The goal is to find the pressure at which the maximum zone-centre phonon frequency without LO shift of CoNiTe2 (P-3m1) comes to 206.36 cm⁻¹, give or take 4.00 cm⁻¹. The tool for this is PBE, run in VASP. The calculations could be run only at 0, 5, 10 and 20 GPa.

We start at 5 GPa. The result is 231.30 cm⁻¹.

Too high, then. One point alone does not reveal the direction, so the next run is at 0 GPa. It returns 206.31 cm⁻¹.

This meets the target closely enough, and the search ends.